Finding the pressure that gives MgHgTe2 (I-42d) a wanted lattice parameter a

At which pressure does the lattice parameter a of MgHgTe2 (I-42d) reach 6.448 Å, within 0.007 Å? To answer this, calculations with HSE06 in the unnamed plane-wave code are run at several settings. The settings available for the runs are limited to 0, 1, 2 and 3 GPa.

The first run, at 0 GPa, gives 6.499 Å.

The result up to this point is too high. It is known that pressure usually shortens the lattice parameters, so the setting has to be shifted accordingly, and with 1 GPa the calculation gives 6.444 Å. With this result inside the tolerance, the search stops, having taken two runs in total.